The search covers 12 crystals of space group R3, looking for a formation energy of -2.5476 eV/atom with a tolerance of 0.1000 eV/atom. Each candidate is calculated separately with MACE-MPA-0 in MACE.

The table below lists the volume per atom of every candidate, taken from earlier calculations.

```
candidate       volume per atom (Å³)
TaNbCu2O6                      11.48
LaAl2BiO6                      11.36
LuAl2BiO6                      11.02
MgSeO                          15.29
Pt4SbP7                        16.82
Li16TaNbP8O                    15.97
PdPt3Te3Se5                    21.81
VCr2AlSe6                      20.61
MgHf2ZnO6                      11.85
Ti3AlO6                        10.16
BaSrLaRuO6                     15.67
Zn2Cd2Ge3SnO12                 11.55
```

Among crystals of space group R3, a larger volume per atom mostly goes with a higher formation energy, according to earlier results. The search uses this trend to pick the next candidate.

For MgHf2ZnO6, the first candidate, the result is -3.0470 eV/atom. This is too low, so a crystal with a larger volume per atom is next: BaSrLaRuO6, with 15.67 Å³. It gives -2.5109 eV/atom. The search therefore ends here, with this crystal as the one sought.